Search among crystals that contain germanium for a target band gap

The question is which of 10 crystals that contain germanium has a band gap of 1.000 eV, within 0.100 eV. The band gap is calculated with revPBE in SIESTA, one candidate at a time. The geometries come from a prior relaxation with PBEsol. The candidates and their known mean atomic masses are as follows.

| candidate | structure | mean atomic mass (u) |
|---|---|---|
| Si2GeN4 | P2_1/m | 26 |
| Ni2SiGe | Pmc2_1 | 55 |
| W2SiGe3 | Cm | 102 |
| SnGeSiC | Pmm2 | 58 |
| HfSi4GeN8 | F-43m | 34 |
| MgSc2GeO6 | P4/mmm | 28 |
| CoNiSiGe | Pmc2_1 | 55 |
| Si14GeSn | Amm2 | 37 |
| Si3GeC2 | Imm2 | 30 |
| Si6GeC7 | R3m | 23 |

The choice of candidates relies on earlier results for crystals that contain germanium. There, the band gap mostly falls as the mean atomic mass rises. Those with a higher mean atomic mass mostly have a smaller band gap.

First, Si3GeC2 is tried. Its band gap is 0.000 eV.

The result falls short. The search moves to a lower mean atomic mass. The candidate is Si6GeC7, at 23 u. The result is 1.548 eV.

A linear estimate from the last two results gives a mean atomic mass of about 25 u. The closest remaining candidate is Si2GeN4, with 26 u. Its result is 3.788 eV.

The step to Si2GeN4 went the wrong way. The mean atomic mass is therefore not the only factor. Since the value is too high, MgSc2GeO6 follows. Its mean atomic mass of 28 u is higher. The calculation gives 0.957 eV.

The tolerance is met. This crystal is the result of the search.